I look among 10 crystals of space group P3m1 for one with a minimum direct gap of 0.7 eV, to within 0.1 eV. Each candidate is calculated in turn with WC in GPAW 26.7.0. Structure relaxation was done earlier, with PBEsol.

The mean atomic mass is already known for every candidate:

```
candidate,mean atomic mass (u)
Al2GaP3,36.1
CdPbTeSe,131.5
AlInAs2,72.9
AlGa3In2N6,45.8
Zn2PI,72.2
TiSiC2,25.0
Zn5CdTe5Se,96.4
Al2GaN3,27.6
Al2GaSb3,81.5
Al2GaAs3,58.1
```

Earlier results for crystals of space group P3m1 show that those with a higher mean atomic mass mostly have a smaller minimum direct gap. I use this to choose the next candidate. I start with Zn5CdTe5Se: 0.4 eV. Below target, so I go to Al2GaSb3, with a lower mean atomic mass of 81.5 u, and get 0.5 eV. A straight line through the last two results puts the target at a mean atomic mass of about 51.7 u. Of the candidates left, AlGa3In2N6 is nearest (45.8 u), and it gives 0.7 eV. It matches 0.7 eV within the tolerance, so this is the crystal I wanted.